We seek the biaxial strain in the (10-10) plane at which Cd (hcp) has an in-plane stress of 1.2 GPa, to within 0.1 GPa, and we use PBEsol in the unnamed plane-wave code to find it. The calculations cover only the settings -1.5, -0.75, +0.75 and +1.5 %.

We start the search at +0.75 %, which gives 0.9 GPa. The value so far is too low. Since more stretching needs more tensile stress, the next run moves to +1.5 %, which gives 1.6 GPa. The settings +0.75 % and +1.5 % are neighbours, and the target 1.2 GPa lies between their results, yet neither result falls within the tolerance. The closer of the two is +0.75 %, with 0.9 GPa. A straight line between the two results reaches the target at about +1.07 %.